Point defects in crystals that contain arsenic with a given change in volume per atom

The search seeks, among 10 point defects in crystals that contain arsenic, one with a change in volume per atom of -0.472 % to within 0.100 %, calculating each candidate in turn with PBEsol in the unnamed code. From earlier calculations, the candidates have the following distances to the site's neighbours.

```json
[
  {"candidate": "In7As4P3", "crystal structure": "R3", "defect": "Te-doped, cell of 28 atoms", "mean distance to neighbours (Å)": 2.88},
  {"candidate": "Al2CuAsSe2", "crystal structure": "I-4m2", "defect": "Bi-doped, cell of 30 atoms", "mean distance to neighbours (Å)": 2.65},
  {"candidate": "BeCdGe2As4", "crystal structure": "I-4", "defect": "Si-doped, cell of 40 atoms", "mean distance to neighbours (Å)": 2.39},
  {"candidate": "ZrAs", "crystal structure": "P6_3/mmc", "defect": "Si-doped, cell of 32 atoms", "mean distance to neighbours (Å)": 2.61},
  {"candidate": "ZrPd7As2", "crystal structure": "I4/mmm", "defect": "Ta-doped, cell of 50 atoms", "mean distance to neighbours (Å)": 2.77},
  {"candidate": "GaAs", "crystal structure": "wurtzite", "defect": "Bi-doped, cell of 48 atoms", "mean distance to neighbours (Å)": 2.65},
  {"candidate": "Al2AsP", "crystal structure": "P3m1", "defect": "Ga-doped, cell of 48 atoms", "mean distance to neighbours (Å)": 2.42},
  {"candidate": "SrCuAs", "crystal structure": "P6_3/mmc", "defect": "Pb-doped, cell of 24 atoms", "mean distance to neighbours (Å)": 2.76},
  {"candidate": "AlIn5AsP5", "crystal structure": "P3m1", "defect": "Cd-doped, cell of 48 atoms", "mean distance to neighbours (Å)": 2.56},
  {"candidate": "Ga3In3As5P", "crystal structure": "R3", "defect": "Pb-doped, cell of 48 atoms", "mean distance to neighbours (Å)": 2.70}
]
```

Earlier results for point defects in crystals that contain arsenic show that those with a larger distance to the site's neighbours mostly have a larger change in volume per atom, which guides the choice of candidates.

1. Starting with Te-doped In7As4P3, the result is 2.692 %.
2. Too high, so the search turns to a smaller distance to the site's neighbours, choosing Si-doped ZrAs (2.61 Å), which gives -0.125 %.
3. The last two results, joined by a straight line, point to a distance to the site's neighbours near 2.58 Å. Among those left, Cd-doped AlIn5AsP5 at 2.56 Å is closest, and it gives 0.631 %.
4. Against the rule of thumb, Cd-doped AlIn5AsP5 lies further from the target, a sign that distance to the site's neighbours is not all that counts. To lower the result, Ga-doped Al2AsP, with a smaller distance to the site's neighbours of 2.42 Å, is calculated next: -0.042 %.
5. The value is too high. Si-doped BeCdGe2As4 is calculated next, because its distance to the site's neighbours of 2.39 Å is smaller. The result is -0.464 %.

This meets the target of -0.472 % within the tolerance, so the crystal is the one looked for.